This section determines the strain along [11-20] under uniaxial stress at which WMo3Te7Se (P3m1) has a density of 8.24 g/cm³, within 0.01 g/cm³, using rev-vdW-DF2 in VASP 6.6.1. Only the following settings are available for the runs: -3, -1.5, 0, +1.5 and +3 %.

The search begins at 0 %, which gives 8.08 g/cm³.

Because stretching a crystal usually lowers its density, a value that is too low calls for a move toward −3 %. The run there gives 8.23 g/cm³.

Since the result falls within the tolerance of the target, the search ends.